## Matching a target density in Hf2GeN4 (I-42d) through the strain along [001] under uniaxial stress

The question is at which strain along [001] under uniaxial stress the density of Hf2GeN4 (I-42d) reaches 8.999 g/cm³, within 0.010 g/cm³. I answered it with calculations using r2SCAN+D3(BJ)-ATM+SOC in the unnamed code. Keep in mind that calculations could only be done for -2.4, -1.2, 0, +1.2 and +2.4 %.

Starting at 0 %, the result is 9.117 g/cm³.
Here the physics helps: stretching a crystal usually lowers its density. With the current value too high, the search moves to +1.2 %, giving 9.060 g/cm³.
Linearly, the last two runs point to about +2.5 %. I used +2.4 %, the nearest setting, and got 9.004 g/cm³.
At +2.4 %, with 9.004 g/cm³, the target of 8.999 g/cm³ is met. In total it took three runs.